HfO2 (P4_2/nmc): adjusting strain along [001] under uniaxial stress to reach a set mean nearest-neighbour distance

We looked for the strain along [001] under uniaxial stress at which HfO2 (P4_2/nmc) has a mean nearest-neighbour distance of 2.044 Å, to within 0.001 Å, using PBEsol in CP2K 2026.2. Runs were only possible at -1.5, 0, +1.5 and +3 %.

The search began at 0 %. The result was 2.047 Å. Too high. With only one point the direction was unclear, so we ran a second calculation at +1.5 %, which gave 2.044 Å. With that, the target was met and the search was closed.